### Selecting from point defects in crystals that contain gallium by substitution energy

Which of 13 point defects in crystals that contain gallium has a substitution energy of 1.706 eV? A deviation of up to 0.100 eV is accepted. The substitution energy is computed with PBE in the unnamed plane-wave code, for one crystal after another. Earlier calculations give the distance to the site's neighbours for every candidate. They are listed below.

| candidate | crystal structure | defect | mean distance to neighbours (Å) |
|---|---|---|---|
| GaCuSeS | Cc | Cl-doped, +0.75% biaxial strain in the (001) plane, cell of 32 atoms | 2.6958 |
| AlGaIn2P4 | P3m1 | Si-doped, cell of 32 atoms | 2.3703 |
| AlGa4In3P8 | Pm | Zn-doped, cell of 32 atoms | 2.3967 |
| GaSe | – | As-doped, sheet, cell of 36 atoms | 2.4311 |
| MgGa2O4 | Imma | Sn-doped, cell of 56 atoms | 2.0525 |
| Ga2AsP | C2 | C-doped, cell of 36 atoms | 2.0540 |
| AlGaFeCo | P4mm | Cd-doped, cell of 32 atoms | 2.5777 |
| Ga3InSe4 | – | Zn-doped, sheet, cell of 32 atoms | 2.4723 |
| Al3Ga2InN6 | P1 | Fe-doped, cell of 36 atoms | 1.9925 |
| GaSn | I-4m2 | Zn-doped, cell of 32 atoms | 2.7936 |
| Al3Ga2 | C2/m | Li-doped, cell of 40 atoms | 2.8738 |
| AlGa2AsP2 | P3m1 | Se-doped, cell of 24 atoms | 2.5574 |
| Ga4In2Sb5P | Pm | Mg-doped, cell of 24 atoms | 2.7549 |

The choice of candidates is guided by earlier results for point defects in crystals that contain gallium. In these, the substitution energy is mostly lower when the distance to the site's neighbours is larger.

1. The search begins with Zn-doped AlGa4In3P8, which gives a substitution energy of 0.916 eV.
2. The target is higher than this result. The next choice is C-doped Ga2AsP, whose distance to the site's neighbours is smaller, at 2.0540 Å. It gives 2.700 eV.
3. Since the value is too high, the next crystal needs a larger distance to the site's neighbours. Si-doped AlGaIn2P4 has a distance to the site's neighbours of 2.3703 Å. Its calculated value is 1.660 eV.

The target of 1.706 eV is met by this crystal. The search stops after three runs.